We searched 8 crystals of space group Pmmm that contain copper for a formation energy of -0.146 eV/atom within 0.010 eV/atom, running PBE in the unnamed code on one candidate at a time.

The table gives the mean atomic mass of each candidate, known in advance.

| candidate | mean atomic mass (u) |
|---|---|
| Al7NiCu4 | 41.81 |
| ZnInCuSb2 | 97.45 |
| Al7Cu4Ru | 45.34 |
| ZnGaCuSb2 | 88.43 |
| ZnTlCuSb2 | 115.37 |
| Al7Cu4Ir | 52.94 |
| ZnAlCuSb2 | 79.89 |
| Fe2Ni5Cu | 58.59 |

We relied on a trend seen earlier for crystals of space group Pmmm that contain copper, where those with a higher mean atomic mass mostly also had a higher formation energy.

We started with ZnAlCuSb2, which gave 0.212 eV/atom. The value exceeded the target, so we moved to a lower mean atomic mass and took Al7Cu4Ru (45.34 u), which gave -0.126 eV/atom. A straight line through the last two results put the target at a mean atomic mass of about 43.30 u. Of those left, Al7NiCu4 came nearest, at 41.81 u, and gave -0.150 eV/atom. This crystal was the one sought, which ended the search.